# The longitudinal speed of sound across crystals of three elements and the choice of a candidate

The aim of this numerical experiment is to find, among 12 crystals of three elements, one whose longitudinal speed of sound is 4.655 km/s within 0.100 km/s. The longitudinal speed of sound is calculated with PET-OMat-S in UPET 0.3.1, one candidate at a time. The table below gives, for each candidate, the volume per atom obtained in earlier calculations.

| candidate | volume per atom (Å³) |
|---|---|
| LaNi2Cu3 (Cmmm) | 15.04 |
| ZnCd7Se8 (P3m1) | 29.12 |
| YMnAl (P4/nmm) | 20.45 |
| Fe5Ni3Pt2 (P2/m) | 12.42 |
| CrCuTe2 (P4/mmm) | 22.06 |
| SiGe5Sn6 (Cm) | 29.71 |
| NbCr3C4 (Pmmm) | 9.39 |
| LiVTe2 (R-3m) | 23.61 |
| TbIrSi2 (Immm) | 17.95 |
| NiCu4Ag3 (Pmm2) | 13.89 |
| In2AsP (R3m) | 28.02 |
| AlFe6Si (R-3m) | 11.26 |

The choice of candidate follows a trend seen in earlier results for crystals of three elements: where the volume per atom is larger, the longitudinal speed of sound is mostly lower. We begin with LiVTe2, and the calculation gives 3.043 km/s. The result is below the target, so we continue with LaNi2Cu3, a candidate with a smaller volume per atom (15.04 Å³), and obtain 4.661 km/s. That agrees with the target of 4.655 km/s closely enough, so this is the crystal in question, and the search stops.